**Matching a specified effective electron mass among crystals that contain magnesium**

The question is which of 11 crystals that contain magnesium has an effective electron mass equal to 0.25 mₑ to within 0.02 mₑ. Candidates are calculated one after another with LDA, using CP2K. Table: minimum direct gap of each candidate, taken from earlier calculations.

| candidate | structure | minimum direct gap (eV) |
|---|---|---|
| Mg2ZnCdSeS3 | Cm | 1.821 |
| MgCdSeS | P3m1 | 1.162 |
| Mg2AlAgSe4 | I-42m | 1.583 |
| MgSiN2 | P3m1 | 1.807 |
| Mg6Te2SeS3 | Pmm2 | 1.875 |
| MgSn3C4N8 | R-3m | 1.891 |
| MgAlGaSe4 | I-4 | 2.135 |
| MgScGaSnN4 | Pm | 1.440 |
| MgS | rock salt | 3.536 |
| MgSb2O6 | C2/m | 0.995 |
| Mg3CdF8 | Cmmm | 5.079 |

Selection rule, valid for crystals that contain magnesium: a larger minimum direct gap mostly indicates a larger effective electron mass, according to earlier results. The search begins with MgSiN2, which gives 0.31 mₑ. The value is too high. MgScGaSnN4, with its smaller minimum direct gap of 1.440 eV, is calculated next and yields 0.24 mₑ. This crystal is the one sought, and the search ends.